Finding a crystal with a chosen longitudinal speed of sound among crystals of two elements

Using MACE-MPA-0 calculations in MACE 0.3.16, one crystal at a time, we look among 11 crystals of two elements for a longitudinal speed of sound of 5.0 km/s, within 0.1 km/s.

For each candidate we already know the mean atomic mass, as shown in the following table.

\begin{tabular}{lrr}
\hline
candidate & structure & mean atomic mass (u) \\
\hline
LiGa3 & Cu3Au type & 54.03 \\
ZrO2 & I4\_1/amd & 41.07 \\
Ti5Ni3 & P4/mmm & 51.93 \\
Mn2N & P-31m & 41.29 \\
LuTl3 & Cu3Au type & 197.03 \\
NiIr & Fd-3m & 125.46 \\
Fe2Ni5 & C2/m & 57.88 \\
SiSn3 & P-4m2 & 96.05 \\
ZnO & wurtzite & 40.69 \\
Cu3Rh & R-3m & 73.39 \\
MnFe2 & I4/mmm & 55.54 \\
\hline
\end{tabular}

For crystals of two elements, earlier results indicate that mean atomic mass and longitudinal speed of sound mostly run against each other. A higher mean atomic mass tends to mean a smaller value of longitudinal speed of sound, and we let this steer the search.

Beginning with ZnO, we find 5.8 km/s.

This is too high, so we turn to a crystal with a higher mean atomic mass: Cu3Rh, whose mean atomic mass is 73.39 u. It gives 5.0 km/s.

This crystal is therefore the one we were looking for.